Searching crystals that contain tin for a target minimum direct gap

Among 13 crystals that contain tin, one with a minimum direct gap of 0.7 eV to within 0.1 eV is sought. Each candidate in turn is calculated with LDA in GPAW. Previous calculations provide the volume per atom for all candidates.

```
candidate	structure	volume per atom (Å³)
Hf4TiSi2SnO16	P-4m2	11.377
GeSn2N4	P2_1/m	14.730
Li2SnO2	P-3m1	11.126
Si5SnN8	I-4	10.265
Ge3Sn3N8	Pm	13.776
Zr2SnPbO6	Pmm2	13.777
ZrSnS4	P-3m1	21.265
TaAlSn2O6	P4/mmm	11.635
GeSnO4	Cmmm	10.469
TiSnPb2O6	Pmm2	12.673
ScTaSn2O6	Fm-3m	12.757
Si7Sn	Pmm2	21.175
SnS2	Fd-3m	22.310
```

Earlier results for crystals that contain tin show that those with a larger volume per atom mostly have a smaller minimum direct gap. This relation guides the choice among the candidates.

1. First, GeSnO4 is calculated. Its minimum direct gap comes out as 1.3 eV.
2. Too high a result calls for a larger volume per atom. The choice falls on ScTaSn2O6, whose volume per atom is 12.757 Å³, and it gives 1.8 eV.
3. The result for ScTaSn2O6 moved away from the target, against the rule of thumb, so the volume per atom is not all that counts. The search goes on. Since the value is too high, GeSn2N4 is chosen next for its larger volume per atom of 14.730 Å³. It yields 0.8 eV.

With this result the search is complete after three runs, and this crystal is the one sought.